## The strain along [100] under uniaxial stress at which CdHgS2 (Cm) reaches the wanted uniaxial stress

We looked for the strain along [100] under uniaxial stress that brings the uniaxial stress of CdHgS2 (Cm) to -0.90 GPa, with a tolerance of 0.08 GPa, using Stillinger-Weber in LAMMPS. The calculations could be done at -1, -0.5, +0.5 and +1 % only.

The run at +0.5 % comes out at 0.41 GPa.

Our current value is too high. From physics we expect that more stretching needs more tensile stress. Following that, we chose -1 %, and it gave -0.89 GPa. This meets the target of -0.90 GPa within the tolerance, which ends the search.